The mean nearest-neighbour distance of HfTiTaN3 (P-3m1) is to reach 2.1403 Å within 0.0010 Å. The biaxial strain in the (0001) plane needed is found by calculations with LDA in the unnamed plane-wave code. Only the settings -1.5, -0.75, 0, +0.75 and +1.5 % are available for runs.

First run at 0 % gives 2.1531 Å.

The result is too high, and stretching a crystal usually moves its atoms apart. The search therefore continues with -1.5 %, giving 2.1408 Å. That matches 2.1403 Å within tolerance, and the search stops here, after two runs.